### SnO2 (rutile): mean nearest-neighbour distance against biaxial strain in the (100) plane

Calculations with HSE06 in VASP 6.6.1 are used to find a suitable biaxial strain in the (100) plane for SnO2 (rutile). The target is a mean nearest-neighbour distance of 2.0477 Å. The tolerance is 0.0009 Å. Calculations are restricted to the settings -2.25, -1.5, -0.75 and 0 %.

A first calculation is made at 0 %. It returns 2.0602 Å. The value so far is too high. Since stretching a crystal usually moves its atoms apart, the next setting is taken from the side this points to. That setting is -0.75 %. It gives 2.0550 Å.

A straight line through the last two runs reaches the target at about -1.80 %. The nearest available setting is -1.5 %. The run at -1.5 % gives 2.0481 Å. This meets the tolerance. The workflow ends the search.